This example shows how to search for the biaxial strain in the (001) plane that brings the mean nearest-neighbour distance of CoNiSiGe (Pm) to 2.2888 Å, within 0.0006 Å. Each run is an r2SCAN calculation in VASP 6.6.1. Only the following settings are available for the runs: -1, -0.5, 0, +0.5 and +1 %.

The first run, at 0 %, gives 2.2826 Å.

At the moment the value is too low. It helps to recall that stretching a crystal usually moves its atoms apart. Following this, we choose +1 %, and the result is 2.2885 Å. This is within the tolerance, so the search ends here.